Goal: an elastic constant C12 of 109.4 GPa ± 4.0 GPa among 10 crystals that contain palladium. Candidates are calculated one by one (PBEsol, VASP).

Each candidate's formation energy, taken from earlier calculations, is listed below.

```
candidate             formation energy (eV/atom)
PdSe2 (Pa-3)                             -0.3004
Ca4PdSe6 (R-3c)                          -1.4572
Al3Pd2 (P-3m1)                           -0.7914
PdTe2 (Pa-3)                             -0.3365
Pd3Mo (I4/mmm)                           -0.0904
ScPdP (half-Heusler)                     -1.0704
AgPd2Sn2 (P3m1)                          -0.3953
AuPd2Bi (Heusler)                        -0.2063
InPd3 (Cu3Au type)                       -0.4398
AuPd3 (Cu3Au type)                       -0.0515
```

For crystals that contain palladium, earlier results link a higher formation energy mostly to a higher elastic constant C12. The next candidate is picked accordingly.

The first candidate is AuPd2Bi, with an elastic constant C12 of 139.6 GPa.

To come down, the search turns to a lower formation energy: AgPd2Sn2 (formation energy -0.3953 eV/atom) yields 106.8 GPa.

The result meets 109.4 GPa within the tolerance, and this crystal is the one looked for.